## Finding a match for a specified density of states near the Fermi level among films that contain hafnium

The goal was to identify which of 10 films that contain hafnium has a density of states near the Fermi level of 0.453 states/eV per atom to within 0.020 states/eV per atom. For this purpose, the density of states near the Fermi level was calculated with r2SCAN in the unnamed plane-wave code, one candidate after another. The candidates and their mean nearest-neighbour distance, taken from earlier calculations, are summarised in the following table.

| candidate | crystal structure | film | mean nearest-neighbour distance (Å) |
|---|---|---|---|
| ScHfCu2(110) | P4/mmm | 6.8 Å | 2.69 |
| HfNb2VC4(11-20) | R3m | 6.3 Å | 2.06 |
| ScZr3Hf4Si8(001) | – | 12 Å, Sc at the surface | 2.54 |
| ZrHfCN(11-20) | R3m | 9.8 Å | 2.20 |
| Th3HfNi4(100) | – | 14 Å, Hf at the surface | 2.69 |
| HfTiMo2Si4(100) | C2/m | 6.3 Å | 2.44 |
| HfTiSi3Ge(100) | C2 | 4.3 Å | 2.49 |
| HfTa2NbC4(010) | C2/m | 4.8 Å | 2.17 |
| HfVN2(11-20) | P-6m2 | 4.4 Å | 1.93 |
| ZrHfC2(11-20) | P-6m2 | 8.3 Å | 2.23 |

Earlier results for films that contain hafnium show that those with a larger mean nearest-neighbour distance mostly also have a higher density of states near the Fermi level, and this trend guided the choice among the candidates.

For the first candidate, ScHfCu2(110), we obtain a density of states near the Fermi level of 1.083 states/eV per atom. The value exceeds the target, and we therefore selected HfNb2VC4(11-20), whose mean nearest-neighbour distance of 2.06 Å is smaller. Its calculation gives 0.421 states/eV per atom. A straight line through the last two results puts the target at a mean nearest-neighbour distance of about 2.09 Å. Of those left, HfTa2NbC4(010) comes nearest (2.17 Å), and it gives 0.455 states/eV per atom. Its value matches the target of 0.453 states/eV per atom within the tolerance, so this is the crystal that was sought.